**Which pressure gives TiSi2GeO8 (P3m1) the volume per atom we want**

At what pressure does the volume per atom of TiSi2GeO8 (P3m1) come to 17.26 Å³ (within 0.10 Å³)? To find out, we ran PET-OMAD-S calculations in UPET. The available settings are 0, 5, 10, 15 and 20 GPa, and no others can be run.

The first result, at 0 GPa, is 19.62 Å³. Given that pressure lowers the volume per atom, and with the last value too high, the search moves on to 10 GPa. That run gives 18.25 Å³. From a straight line through the last two points, the target should be at roughly 17.2 GPa. At 15 GPa, the nearest setting, we get 17.71 Å³. A straight line through the last two runs reaches the target at about 19.2 GPa. The nearest available setting is 20 GPa, which gives 17.23 Å³. That lands within the tolerance, so we are done after four runs.

Every run from the steps above, in order:

```
pressure (GPa)  volume per atom (Å³)
0                              19.62
10                             18.25
15                             17.71
20                             17.23
```